The question is which pressure brings the change in volume per atom of ZrTiTa2Si2 (Amm2) to −3.493 % within 0.200 %. I calculate this with LDA in VASP 6.6.1. My calculations cover 3, 6, 9 and 12 GPa and nothing else.

My first run is at 3 GPa and yields −1.766 %. At the extreme setting used first, the computed value is too high. The remaining settings lie on a single side, and 9 GPa is taken next. It gives −4.873 %. Drawing a straight line through the last two results, I expect the target at about 6.3 GPa. At 6 GPa, the nearest setting, I get −3.377 %. This result is within the tolerance, which ends the search after three runs.